## Screening films with (111) faces for a wanted value of work function

Problem: which of 15 films with (111) faces has a work function of 4.80 eV, within 0.08 eV? I calculate the work function with PBEsol in SIESTA, one candidate at a time.

From earlier calculations, the candidates have the following mean nearest-neighbour distances.

<table>
<tr><th>candidate</th><th>crystal structure</th><th>film</th><th>mean nearest-neighbour distance (Å)</th></tr>
<tr><td>Co2Pd3(111)</td><td>–</td><td>11 Å, Co at the surface</td><td>2.56</td></tr>
<tr><td>CaCd3(111)</td><td>–</td><td>13 Å, Ca at the surface</td><td>3.13</td></tr>
<tr><td>In2Au(111)</td><td>antifluorite</td><td>11.3 Å</td><td>2.85</td></tr>
<tr><td>Au(111)</td><td>bcc</td><td>13.1 Å</td><td>2.76</td></tr>
<tr><td>PdSe2(111)</td><td>Pa-3</td><td>7.2 Å</td><td>2.52</td></tr>
<tr><td>In2Pt(111)</td><td>antifluorite</td><td>14.9 Å</td><td>2.76</td></tr>
<tr><td>RhRu2(111)</td><td>–</td><td>13 Å, Rh at the surface</td><td>2.63</td></tr>
<tr><td>Co3Ni2Cu3(111)</td><td>–</td><td>8 Å, Co at the surface</td><td>2.44</td></tr>
<tr><td>Ru(111)</td><td>–</td><td>13 Å, Ru at the surface</td><td>2.61</td></tr>
<tr><td>PdRu2(111)</td><td>–</td><td>13 Å, Pd at the surface</td><td>2.61</td></tr>
<tr><td>Sn(111)</td><td>fcc</td><td>13.9 Å</td><td>3.26</td></tr>
<tr><td>Ni(111)</td><td>fcc</td><td>14.0 Å</td><td>2.43</td></tr>
<tr><td>Ni2Cu3Ag3(111)</td><td>–</td><td>8 Å, Ag at the surface</td><td>2.46</td></tr>
<tr><td>La3Mg(111)</td><td>–</td><td>9 Å, La at the surface</td><td>3.49</td></tr>
<tr><td>NiCu3(111)</td><td>–</td><td>8 Å, Cu at the surface</td><td>2.47</td></tr>
</table>

Among films with (111) faces, a larger mean nearest-neighbour distance has mostly gone with a smaller work function in earlier results, and this guides my choice.

1. My first choice is Sn(111), which gives 3.85 eV.
2. The value is too low, so the next candidate is Au(111), with a smaller mean nearest-neighbour distance of 2.76 Å. It yields 4.78 eV.

With this I have found the crystal for the target of 4.80 eV after two runs.